### Search among bismuth-doped crystals for a target change in volume per atom

This section searches 12 bismuth-doped crystals for a change in volume per atom of 3.33 %, within 0.20 %. Calculations are done individually with VASP, using PBEsol.

Values of distance to the site's neighbours for each candidate, from earlier calculations, are listed below.

| candidate | crystal structure | defect | mean distance to neighbours (Å) |
|---|---|---|---|
| YAl2Ru3 | P6/mmm | Bi-doped, cell of 36 atoms | 2.62 |
| Cd2HgTe2S | P3m1 | Bi-doped, cell of 24 atoms | 2.81 |
| Sr3HfTi2O9 | Cmmm | Bi-doped, cell of 30 atoms | 2.17 |
| Si5Ge | C2/m | Bi-doped, cell of 36 atoms | 2.65 |
| KNiF3 | cubic perovskite | Bi-doped, cell of 30 atoms | 2.25 |
| LiMgSb | half-Heusler | Bi-doped, cell of 24 atoms | 2.77 |
| MgFe2SnO6 | R3 | Bi-doped, cell of 40 atoms | 2.30 |
| SiGeSnN4 | Pm | Bi-doped, cell of 28 atoms | 2.17 |
| SiGe2Pb | P-4m2 | Bi-doped, cell of 32 atoms | 2.79 |
| Au2PbP2 | Cmcm | Bi-doped, cell of 30 atoms | 3.18 |
| InAgSeS | R3m | Bi-doped, cell of 28 atoms | 2.92 |
| La3Si2 | P4/mbm | Bi-doped, cell of 30 atoms | 2.80 |

The selection uses a trend from earlier results for bismuth-doped crystals: where the distance to the site's neighbours is larger, the change in volume per atom is mostly smaller.

Bi-doped Si5Ge is calculated first and gives 1.69 %. Too low. Moving to a smaller distance to the site's neighbours, the next run is Bi-doped YAl2Ru3 (distance to the site's neighbours 2.62 Å), with a result of 1.98 %. Below target. Next is Bi-doped KNiF3, with a smaller distance to the site's neighbours (2.25 Å). Result: 8.95 %. Since the value is above the target, Bi-doped MgFe2SnO6 is chosen next for its larger distance to the site's neighbours of 2.30 Å. It yields 3.43 %. This crystal is the one sought, and the search ends.